# Targeting a prescribed lattice parameter a of Al2AsP (R3m) via the pressure

Objective: the pressure at which Al2AsP (R3m) has a lattice parameter a of 3.9006 Å, to within 0.0050 Å. Method: LDA as implemented in SIESTA. Calculations are available only at the following settings: 0, 2, 4 and 8 GPa.

An initial run at 4 GPa gives 3.8689 Å. The result so far is too low. Given that pressure usually shortens the lattice parameters, 2 GPa is chosen next and yields 3.8971 Å. As this is within tolerance of the target value, no further runs are needed.